The task is to find which of 11 films with (100) faces has a minimum direct gap of 3.0 eV, within 0.2 eV. The minimum direct gap is calculated one candidate at a time with PBE in GPAW 26.7.0. From earlier calculations, the mean nearest-neighbour distance of each candidate is already known:

| candidate | crystal structure | film | mean nearest-neighbour distance (Å) |
|---|---|---|---|
| AlGa4As5(100) | I-4 | 18.2 Å | 2.504 |
| ZrHfO4(100) | Pmmn | 3.6 Å | 1.994 |
| YZnAsO(100) | P4/nmm | 7.9 Å | 2.309 |
| Sr2TiSnO6(100) | I4/m | 5.7 Å | 2.025 |
| Nb2O5(100) | C2/m | 12.9 Å | 1.850 |
| In2SeS(100) | Pmn2_1 | 8.2 Å | 2.533 |
| Sr2ZrTiO6(100) | I4/m | 8.5 Å | 2.060 |
| AlGaInAs3(100) | Imm2 | 8.3 Å | 2.508 |
| Sc2GeTe4(100) | I-4m2 | 8.9 Å | 2.812 |
| CO2(100) | P4_12_12 | 4.1 Å | 1.246 |
| KAlF4(100) | I-4m2 | 7.3 Å | 1.876 |

A helpful pattern from earlier work on films with (100) faces is that those with a larger mean nearest-neighbour distance mostly have a smaller minimum direct gap. We can use that to decide which candidate to try.

Starting with YZnAsO(100), the calculated minimum direct gap is 0.9 eV.

Too low, so the next choice is a crystal whose mean nearest-neighbour distance is smaller. That is KAlF4(100), at 1.876 Å, and it comes out at 6.4 eV.

A linear estimate from the last two runs gives a mean nearest-neighbour distance of roughly 2.144 Å. The nearest crystal still available is Sr2ZrTiO6(100) (2.060 Å), with a result of 2.9 eV.

That is close enough to 3.0 eV, so the search stops with this crystal.